Which of the crystals of three elements has the wanted band gap

Among 8 crystals of three elements, the aim is one with a band gap of 2.18 eV, within 0.10 eV. Candidates are calculated one after another with r2SCAN in GPAW. Structure relaxation was done earlier, with PBEsol.

For every candidate, the mean atomic mass is known in advance:

| candidate | structure | mean atomic mass (u) |
|---|---|---|
| Li2HfF6 | P-31m | 34 |
| AlCuPt | I4mm | 95 |
| GaInSb2 | I-42d | 107 |
| AlAgS2 | R3m | 50 |
| FeCo3Pd2 | P3m1 | 74 |
| KAgBr2 | P-3m1 | 77 |
| K4SnO4 | P-43m | 38 |
| Al3Cu2Ir | Cmmm | 67 |

For crystals of three elements, earlier results show a smaller band gap mostly in those with a higher mean atomic mass. The search follows this.

For FeCo3Pd2, the first candidate, the result is 0.00 eV.

Below the target. AlAgS2 has a lower mean atomic mass, 50 u, and gives 2.20 eV.

That meets the target of 2.18 eV, and the search stops after two runs.